Which share of Te replaced by S gives BeTe (zinc blende) an entropy at 298 K of 18.3 J/(K·mol of atoms), within 0.6 J/(K·mol of atoms)? This is determined with PET-OMAD-S in UPET. Calculations can be run at 0, 25, 50, 75 and 100 % only.

Starting at 50 % gives 21.3 J/(K·mol of atoms). The result lies above the target, and a single run gives no direction. The run at 75 % gives 18.6 J/(K·mol of atoms). This meets the target within the tolerance. The search ends after two runs.